The pressure that brings Ga2SeS (R3m) to the wanted density

For Ga2SeS (R3m), I look for the pressure at which the density comes to 4.97 g/cm³, within 0.03 g/cm³, using PBE+D3(BJ) in GPAW. I can run the calculations at 0, 1.5, 3, 4.5 and 6 GPa and at no other settings.

The first run, at 0 GPa, gives 4.51 g/cm³. The value so far is too low. Since pressure raises the density, I move to 1.5 GPa, which gives 4.71 g/cm³. Drawing a straight line through the last two results, I expect the target near 3.4 GPa. I run the nearest available setting, 3 GPa, and get 4.85 g/cm³. From the last two runs, a linear estimate gives about 4.3 GPa. The nearest available setting is 4.5 GPa, and there I get 4.98 g/cm³. This lies within the tolerance, so I stop the search.

The table below lists all the runs I describe above, in the order I ran them.

```
pressure (GPa)  density (g/cm³)
0                          4.51
1.5                        4.71
3                          4.85
4.5                        4.98
```